Looking through crystals of three elements for the right volume per atom

This search goes through 13 crystals of three elements looking for a volume per atom of 13.5 Å³, within 0.6 Å³. We run r2SCAN in GPAW 26.7.0 on one candidate at a time.

The table gives the known mean atomic mass of each candidate.

```
candidate,structure,mean atomic mass (u)
In5As4P,Imm2,90
In2B3As5,Imm2,64
LaYN2,P4/mmm,64
TiWN,P4/nmm,82
Cs2NiF6,Fm-3m,49
YV6Sn6,P6/mmm,85
ScAl3N4,P3m1,23
MnCo2Se4,C2/m,70
Al2CdSe4,I-4,69
In3BP4,P-43m,60
InBiSb,P6_3/mmc,149
SrGa2Pd2,I4/mmm,88
In8AsP7,R3,76
```

Earlier results for crystals of three elements show that those with a higher mean atomic mass mostly have a larger volume per atom. We use this to guide the choice. We began with Al2CdSe4, whose volume per atom comes out at 26.0 Å³. The value is too high, so we went for ScAl3N4, which has a lower mean atomic mass of 23 u. It gives 11.4 Å³. To bring the value up to the target, we chose a crystal with a higher mean atomic mass, namely In3BP4 at 60 u. The result is 21.5 Å³. That is too high, so we moved to a crystal with a lower mean atomic mass: Cs2NiF6, at 49 u. It gives 19.6 Å³. Here is where things stand: no remaining candidate has a mean atomic mass between 23 u and 49 u, which is the window the results and the search rule point to. The nearest value we found was 11.4 Å³, for ScAl3N4. That closes the search.